Runs with PBE+D3(BJ) in VASP 6.6.1 were carried out on Ga2TeSe (P-6m2) to find the strain along [1-100] under uniaxial stress that gives a density of 5.230 g/cm³, within 0.005 g/cm³. Runs are possible at -1.6, -0.8, 0, +0.8 and +1.6 % and at no other settings.

A first run was made at -0.8 %, giving 5.297 g/cm³. Because stretching a crystal usually lowers its density, a value that is too high indicates on which side the next setting should lie. The run is therefore made with 0 %. It gives 5.274 g/cm³. According to a straight line through the last two points, the target lies at about +1.53 %. A run at the nearest setting, +1.6 %, yielded 5.228 g/cm³. This agrees with the target of 5.230 g/cm³ within the tolerance. The search is therefore completed, after three runs.